**Finding the biaxial strain in the (0001) plane that gives AlBAs2 (R3m) a chosen elastic constant C11**

We seek the biaxial strain in the (0001) plane at which AlBAs2 (R3m) has an elastic constant C11 of 175.3 GPa, to within 1.0 GPa, and determine it with PBEsol calculations in Quantum ESPRESSO. We are restricted to the settings -0.8, 0, +0.8 and +1.6 %, since these are the only ones for which calculations can be run.

We begin at 0 % and obtain 166.6 GPa. Too low, then. To learn which way the value moves, a second run is made at −0.8 %, yielding 175.4 GPa. The result meets the target of 175.3 GPa within the tolerance, which ends the search after two runs.